At which share of In replaced by Al does the density of GaIn2As3 (Imm2) come to 4.19 g/cm³, within 0.06 g/cm³? This is determined with r2SCAN in the unnamed code. Calculations are available for 0, 25, 50, 75 and 100 % only.

A first run at 0 % gives 5.48 g/cm³. A value that is too high was obtained in the first run, which used the extreme setting. Only one side is therefore left, and 50 % is run next, giving 4.92 g/cm³.

The change was in the right direction but too small. A run further on, at 75 %, gives 4.59 g/cm³. Since the last step fell short, the setting is moved further in the same direction, to 100 %. This yields 4.22 g/cm³. The target of 4.19 g/cm³ is met within the tolerance, and the search is stopped.

The runs are summarised in the following table, in the order in which they were carried out.

```
share replaced (%)  density (g/cm³)
0                              5.48
50                             4.92
75                             4.59
100                            4.22
```